The aim is to find the share of S replaced by Se at which the volume per atom of Na5InS4 (P2_1/m) reaches 25.62 Å³, within 0.08 Å³. Calculations with MACE-MPA-0 in MACE 0.3.16 are used to answer this. Runs can be carried out at 0, 37.5, 50, 87.5 and 100 %, and at no other settings.

A first calculation is made at 87.5 % and gives 26.79 Å³. The value is too high. Since one run alone does not indicate the direction, a second calculation follows at 50 %, yielding 25.76 Å³. Although the last step went the right way, it fell short, so the next run is made further on at 37.5 %. It yields 25.37 Å³. The target 25.62 Å³ falls between the results for 37.5 % and 50 %, which are adjacent settings. Both miss the tolerance. Closest: 50 %, at 25.76 Å³. A straight line between the two results crosses the target near 46 %.